Target density of Hf4CN (I-4m2) and the corresponding biaxial strain in the (001) plane

The question is at which biaxial strain in the (001) plane the density of Hf4CN (I-4m2) comes to 13.07 g/cm³, within 0.02 g/cm³. It was answered by calculations with PBEsol using VASP 6.6.1. The settings available for the runs are limited to -2.25, -1.5, -0.75 and 0 %.

Initially, a value of 13.35 g/cm³ was obtained at -1.5 %. The result up to this point was too high. This, together with the fact that stretching a crystal usually lowers its density, led to 0 % being calculated next, and 13.08 g/cm³ was obtained. With this, the target was reached to within the tolerance after two runs in total.